The question to be answered is at which biaxial strain in the (0001) plane the volume per atom of AlInAs2 (R3m) reaches 25.9 Å³, within 0.1 Å³. It is answered by calculations with SevenNet-0 in SevenNet. The settings at which a calculation may be performed are restricted to -1.6, -0.8, 0, +0.8 and +1.6 %.

At +1.6 %, the calculation yields 27.0 Å³. It is known that stretching a crystal usually gives it more volume. With the current value too high, the setting is therefore moved to +0.8 %, and 26.8 Å³ is obtained. The change was in the right direction but too small. A run at 0 %, further along, yields 26.5 Å³. The linear estimate from the last two runs is about -1.60 %. Since -1.6 % is the nearest available setting, it is chosen, and it gives 25.9 Å³. The result agrees with the target within the tolerance, so the search is stopped after four runs.